**Crystals that contain cadmium: screening for a target transverse speed of sound**

We search 9 crystals that contain cadmium for one with a transverse speed of sound of 2.2 km/s, within 0.1 km/s, and calculate the transverse speed of sound with r2SCAN in VASP 6.6.1 for one candidate at a time. The following table collects the mean nearest-neighbour distance of the candidates from earlier calculations.

| candidate | structure | mean nearest-neighbour distance (Å) |
|---|---|---|
| CdHg4S5 | Imm2 | 2.561 |
| Cd4TeS3 | P3m1 | 2.580 |
| AlCdSbSe | R3m | 2.555 |
| LaCdHg2 | Heusler | 3.200 |
| Cd2Si2SbAs3 | C2 | 2.464 |
| Cd2SeS | P3m1 | 2.577 |
| CdSiAs2 | I-42d | 2.437 |
| In2CdSe4 | I-4 | 2.616 |
| CdPd | WC type | 2.814 |

For crystals that contain cadmium, earlier results show that the transverse speed of sound mostly falls as the mean nearest-neighbour distance rises, with a larger mean nearest-neighbour distance giving a lower transverse speed of sound. This steers the search. For CdHg4S5, the first candidate, we get 1.5 km/s. The last value lies below the target, so the next candidate needs a smaller mean nearest-neighbour distance. We choose CdSiAs2 (2.437 Å), which gives 2.6 km/s. By linear estimate from the last two results, the target lies near a mean nearest-neighbour distance of 2.482 Å. The closest remaining candidate, Cd2Si2SbAs3 at 2.464 Å, gives 2.5 km/s. We are above the target and move to a larger mean nearest-neighbour distance: AlCdSbSe, at 2.555 Å, yields 2.2 km/s. With this result the crystal matches 2.2 km/s, and the search stops after four runs.